## Finding the share of S replaced by Se for a target mean nearest-neighbour distance in MgHgS2 (P-4m2)

At which share of S replaced by Se does the mean nearest-neighbour distance of MgHgS2 (P-4m2) come to 2.59 Å, within 0.01 Å? This is answered with calculations in SIESTA 5.4.2, using PBEsol+D3(BJ). The available settings are limited to 0, 25, 75 and 100 %.

The first setting tried is 25 %. The calculation gives 2.48 Å. The value so far is too low. The direction of change is not yet known. A run at 75 % is made to find it. It gives 2.51 Å. The direction was right, but the step was too short. We go further, to 100 %. This gives 2.59 Å. The result lies within the tolerance. The search took three runs in total.